**Selecting from crystals of space group P4/mmm that contain sulfur by bulk modulus**

Which of 15 crystals of space group P4/mmm that contain sulfur has a bulk modulus of 109.3 GPa, within 3.0 GPa? We calculate the bulk modulus one candidate at a time with PBEsol in GPAW.

We start from the formation energy of the candidates, which earlier calculations provide and the following table shows.

| candidate | formation energy (eV/atom) |
|---|---|
| BaAlS2F | -2.08 |
| CdSnS2 | -0.49 |
| GeSnS2 | -0.34 |
| PbSnS2 | -0.51 |
| BaTiSO2 | -2.45 |
| CaMgS2 | -1.79 |
| CaHfSO2 | -2.68 |
| TaSF2 | -2.00 |
| Ge2SeS | -0.26 |
| GaInS2 | -0.46 |
| SrMgS2 | -1.67 |
| CaYAsS | -1.85 |
| Ge4Se3S | -0.26 |
| Pb2TeS | -0.37 |
| MgPbS2 | -0.87 |

We let earlier results guide the choice: for crystals of space group P4/mmm that contain sulfur, the bulk modulus is mostly lower where the formation energy is higher.

We start with BaAlS2F, which gives 82.4 GPa. Too low, so we turn to a lower formation energy and pick CaHfSO2 (-2.68 eV/atom). The result is 129.0 GPa. Fitting a straight line to the last two results places the target at a formation energy of about -2.43 eV/atom. BaTiSO2, at -2.45 eV/atom, is the closest of those left, and its result is 125.2 GPa. To meet the target of 109.3 GPa, the wanted crystal should have a formation energy between -2.45 eV/atom and -2.08 eV/atom, as the rule and the results so far indicate. No candidate that remains untried lies there. The search ends with BaTiSO2 nearest, at 125.2 GPa.